## Adjusting strain along [1-100] under uniaxial stress to reach a chosen uniaxial stress in MoS2 (P6_3/mmc)

This search looks for the strain along [1-100] under uniaxial stress at which MoS2 (P6_3/mmc) reaches a uniaxial stress of −2.246 GPa, within 0.500 GPa. I ran the calculations with LDA in CP2K. I can only run calculations at the following settings: -2, -1, +1 and +2 %.

The first run, at +1 %, gave 2.284 GPa. The last value was too high. Because more stretching needs more tensile stress, I chose −2 % for the next run, and it gave −4.907 GPa. The linear estimate from the two latest runs is −0.9 %. Taking the nearest setting, −1 %, I obtained −2.390 GPa. The result lies within the tolerance of the target, so no further runs are needed.